Finding the pressure that gives BaAlGeH (P3m1) a chosen Young's modulus

This search looks for the pressure that gives BaAlGeH (P3m1) a Young's modulus of 104 GPa. The tolerance is 2 GPa. Each run uses PBEsol in Quantum ESPRESSO. Settings are fixed in advance. They are 0, 2, 4 and 8 GPa, and runs are possible at these only.

A first calculation at 0 GPa gives 95 GPa. The first run used the setting at one end of the range. Its value was too low. Only settings on one side remain. The next run uses 4 GPa. It gives 114 GPa. A linear estimate from the last two runs points to about 1.9 GPa. The closest setting that can be used is 2 GPa. The result there is 105 GPa. With 105 GPa at 2 GPa, the target of 104 GPa is reached. That took three runs.